# The minimum direct gap of ScN (P6_3/mmc) as a function of the biaxial strain in the (0001) plane

For ScN (P6_3/mmc), the minimum direct gap depends on the biaxial strain in the (0001) plane. The aim is a minimum direct gap of 0.92 eV, within 0.01 eV. We calculate it with LDA in VASP 6.6.1. Calculations are available only at the following settings: -1.5, -0.75, 0, +0.75 and +1.5 %.

We begin at 0 %. The result is 0.95 eV.
This is too high. One run does not show which way to go. A second run is therefore made at -1.5 %. It gives 0.89 eV.
The last two runs define a straight line. It meets the target at roughly -0.75 %. The closest setting available is -0.75 %, with a result of 0.92 eV.
This lies within the tolerance of the target, so the search ends.